Search among crystals that contain gallium for a target bulk modulus

Among 12 crystals that contain gallium, a crystal with a bulk modulus of 131.38 GPa, within 4.00 GPa, is sought. Calculations with MACE-MPA-0 in MACE are carried out for one candidate after another. The formation energy of each candidate, known from earlier calculations, is listed in the following table.

| candidate | structure | formation energy (eV/atom) |
|---|---|---|
| ScGa2In3Cu6O12 | P-31m | -1.51 |
| AlGaInSb2As | Cm | -0.20 |
| NbGaGeC | P3m1 | 0.22 |
| GdGa3O6 | R3 | -2.33 |
| Ga3In4As5P2 | R3m | -0.25 |
| GaIn2Sb3 | Imm2 | -0.13 |
| Ga2B3P3N2 | Cm | -0.18 |
| Al4GaAs5 | Cm | -0.46 |
| AlGaSe3 | R32 | -0.57 |
| Y2ScGaO6 | R3 | -3.18 |
| Al3Ga2InAs6 | P31m | -0.39 |
| La2AlGaO6 | P4/mmm | -3.12 |

Earlier results for crystals that contain gallium show that those with a higher formation energy mostly have a lower bulk modulus. This was used to guide the choice of candidates.

1. For the first candidate, NbGaGeC, a value of 68.51 GPa is found.
2. With the result too low, ScGa2In3Cu6O12 is taken next, as its formation energy of -1.51 eV/atom is lower. It gives 129.73 GPa.

The target of 131.38 GPa is matched within the tolerance by this crystal, and the search was closed after two runs.